Which of 11 crystals that contain tin has a volume per atom of 23.641 Å³, within 0.400 Å³? The volume per atom was calculated for one candidate at a time with PBE in VASP.

The mean atomic mass is available for all candidates and is tabulated here.

```
candidate   structure  mean atomic mass (u)
KSrSnBiO6       F-43m                  55.0
Ba2TiSnO6       Fm-3m                  53.7
CaNb2Sn3O9      P-3m1                  48.4
CoSn3        P4_2/mnm                 103.8
Cu2Sn          I4/mmm                  81.9
Ge3Sn5C2           Cm                  83.5
CdSnO2         P4/mmm                  65.8
PtSn2        fluorite                 144.2
ScSnSe2I        I-4m2                  89.7
Zn5SnS6          P3m1                  53.2
Zn4SnSe5         R-3m                  77.5
```

Earlier results for crystals that contain tin show that those with a higher mean atomic mass mostly have a larger volume per atom. This tendency guides the choice of the next candidate.

The value obtained for Zn5SnS6, the starting candidate, is 21.933 Å³. The value lies below the target. CdSnO2, whose mean atomic mass is higher at 65.8 u, is therefore calculated next and gives 15.175 Å³. With CdSnO2, the result departed from the target despite the rule of thumb. Other factors besides the mean atomic mass evidently play a part, and the search goes on. To raise the result, a candidate with a higher mean atomic mass is needed. CoSn3, at 103.8 u, gives 22.759 Å³. As the result falls short of the target, the search moves to a higher mean atomic mass. The next candidate, PtSn2 (144.2 u), yields 23.448 Å³. This crystal meets the target within the tolerance and is the one sought.